### Finding the pressure at which TaVS5 (I4mm) reaches a chosen lattice parameter c

The aim here is a lattice parameter c of 10.28 Å for TaVS5 (I4mm), accurate to 0.04 Å, and the setting to vary is the pressure. All runs use PBEsol in VASP 6.6.1. We should keep in mind that runs can only be made at the following settings: 0, 1, 2, 3 and 4 GPa.

We begin at 0 GPa and obtain 11.08 Å. The value so far is too high. Since pressure usually shortens the lattice parameters, the next setting should lie on the side this indicates, and so we take 2 GPa, which gives 10.73 Å. A linear estimate from the last two runs puts the target at roughly 4.6 GPa. The nearest setting is 4 GPa, which gives 10.28 Å. The result is close enough to the target of 10.28 Å, and no further runs are needed.